## A target change in volume per atom among point defects in crystals that contain oxygen

Using PBEsol in VASP, we calculate the change in volume per atom of 11 point defects in crystals that contain oxygen one at a time until one comes to 4.7 %, within 0.5 %. The distance to the site's neighbours of each candidate is known from earlier calculations and is listed below.

| candidate | crystal structure | defect | mean distance to neighbours (Å) |
|---|---|---|---|
| MgZn2O3 | Cmc2_1 | 5.56% N | 1.99 |
| MnHO2 | P2_1/c | 12.5% Zn | 2.10 |
| Ba2SrTi3O9 | P4mm | 11.1% Cl | 2.66 |
| AlInO3 | R32 | 16.7% N | 2.06 |
| KBa2Nb3O9 | P-3m1 | 16.7% W | 1.99 |
| Cs3TaO8 | I-42m | Cl-doped, cell of 24 atoms | 2.44 |
| Mg4ZnO5 | C2/m | 6.67% F | 2.24 |
| ScZnAlO4 | R3m | Hg-doped, cell of 28 atoms | 2.15 |
| LiO | P-62m | Cl-doped, cell of 36 atoms | 2.31 |
| RuO2 | P4_2/mnm | Sn-doped, cell of 24 atoms | 2.06 |
| Al4Bi2O9 | Pbam | Pb-doped, cell of 30 atoms | 2.28 |

We choose with a rule drawn from earlier results for point defects in crystals that contain oxygen: a larger distance to the site's neighbours mostly means a larger change in volume per atom. Our first choice is KBa2Nb3O9 with 16.7% W. Its change in volume per atom is -0.7 %. Too low. The next candidate, MnHO2 with 12.5% Zn, has a larger distance to the site's neighbours (2.10 Å) and gives -2.5 %. Here the rule of thumb fails, since MnHO2 with 12.5% Zn moves the result away from the target. We bear in mind that the distance to the site's neighbours is not all that counts and continue. To bring the value up, we pick Cl-doped LiO, whose distance to the site's neighbours of 2.31 Å is larger. This yields 21.2 %. A linear estimate based on the last two results suggests a distance to the site's neighbours of about 2.16 Å. We therefore calculate Hg-doped ScZnAlO4, whose distance to the site's neighbours of 2.15 Å is the nearest remaining, and find 4.5 %. That matches 4.7 % within the tolerance, so this crystal is the one sought, found after four runs.